Which of the crystals of space group P4mm that contain ruthenium has the wanted elastic constant C12

We look for a crystal among 11 crystals of space group P4mm that contain ruthenium with an elastic constant C12 of 105 GPa. A result within 3 GPa counts. Each candidate is calculated on its own with r2SCAN in the unnamed code. Earlier calculations give the mean nearest-neighbour distance for each candidate. They are listed in the table below.

```
candidate	mean nearest-neighbour distance (Å)
TiAlIrRu	2.6106
IrRuSiGe	2.5406
AlCuIrRu	2.5285
GaCoCuRu	2.4949
Al3CoNiRu	2.4964
CuPtIrRu	2.6353
PtRhRu2	2.6563
TiTaAlRu	2.6994
TaAlCoRu	2.5962
TaAlNiRu	2.5942
CuAgIrRu	2.6332
```

Among crystals of space group P4mm that contain ruthenium, a larger mean nearest-neighbour distance mostly goes with a lower elastic constant C12. This is known from earlier results. It guided my choice.

1. The search begins with AlCuIrRu. Its elastic constant C12 is 167 GPa.
2. This is too high. So we pick a crystal with a larger mean nearest-neighbour distance: CuAgIrRu, with 2.6332 Å. It gives 103 GPa.

This is within the tolerance of the target. So this is the crystal we were looking for.